At which biaxial strain in the (0001) plane does the volume per atom of SiGe (R3m) reach 22.091 Å³, within 0.030 Å³? We answer this with PBE calculations in VASP. Calculations are available only at -0.5, 0, +0.5 and +1 %.

The run at −0.5 % returns 21.931 Å³. With the value too low, the next step follows from physics: stretching a crystal usually gives it more volume. Hence 0 %, giving 22.109 Å³. With this result within tolerance, the search for 22.091 Å³ ends. Interpolated, the setting for exactly 22.091 Å³ is about −0.051 %.